At which pressure does the lattice parameter a of Si5Ge (P3m1) reach 3.8223 Å, within 0.0020 Å? Calculations with PET-OMAD-S in UPET answer this. Calculations can be done at 0, 1, 2 and 3 GPa and at no other setting.

A first calculation at 1 GPa yields 3.8497 Å. It is known that pressure usually shortens the lattice parameters. With the current value too high, the search continues at 3 GPa, which yields 3.8223 Å. The result lies close enough to 3.8223 Å, so the search stops after two runs.